The mean nearest-neighbour distance of SiC (wurtzite) as a function of strain along [1-100] under uniaxial stress

The question is which strain along [1-100] under uniaxial stress gives SiC (wurtzite) a mean nearest-neighbour distance of 1.868 Å, within 0.001 Å. Runs at several settings with MEAM in LAMMPS 22 Jul 2025 answer it. For reference, the available settings are -3, -2, -1 and 0 %, and no others.

The first run, at 0 %, gives 1.885 Å. The value so far is too high. Since stretching a crystal usually moves its atoms apart, the next run moves to -2 %, which gives 1.868 Å. This lies within the tolerance, so the search ends after two runs.